Calculations with PBE in Quantum ESPRESSO were used to find the biaxial strain in the (010) plane at which AlGaPN (Pmm2) attains a mean nearest-neighbour distance of 2.098 Å, within 0.001 Å. No settings other than -1, -0.5, 0, +0.5 and +1 % can be used in the calculations.

The search was begun at -0.5 %, where 2.078 Å was obtained. The result up to this point was too low. This, together with the fact that stretching a crystal usually moves its atoms apart, led to 0 % being calculated next, and 2.084 Å was obtained. A linear estimate from the last two runs places the target near +1.17 %. The run was made at +1 %, the closest setting available, and gave 2.098 Å. As this falls within the tolerance, no further settings were examined.